Adjustment of biaxial strain in the (001) plane to reach a prescribed mean nearest-neighbour distance for SiGeSn2O8 (P2/m)

Sought is the biaxial strain in the (001) plane at which SiGeSn2O8 (P2/m) has a mean nearest-neighbour distance of 1.879 Å, within 0.001 Å. Calculations with PBEsol in VASP 6.6.1 are used. Calculations can be carried out only at -3, -2, -1 and 0 %.

The first run, at −2 %, gives 1.876 Å. It is known that stretching a crystal usually moves its atoms apart. With the current value too low, 0 % was therefore chosen next, and 1.883 Å was obtained. A straight line through the last two runs reaches the target at about −1.1 %. The nearest available setting is −1 %, which gives 1.879 Å. Since the target is reached within the tolerance, the search is complete.